Which pressure puts the density of states near the Fermi level of Pd (fcc) at 2.07 states/eV per atom, allowing 0.01 states/eV per atom either way? Runs with LDA (VWN) in FLEUR provide the answer. The crystal structures were relaxed beforehand with PBEsol. Runs were possible at a fixed set of values, namely 0, 2.5, 5 and 7.5 GPa.

The search begins at 7.5 GPa, which gives 2.04 states/eV per atom.

The first run sat at one end of the range of settings, and its result came out too low. That leaves settings on one side only. The next run, at 2.5 GPa, gives 2.09 states/eV per atom.

A straight line through the last two runs reaches the target at about 4.5 GPa. The nearest available setting is 5 GPa, which gives 2.07 states/eV per atom.

This meets the target closely enough, and the search ends.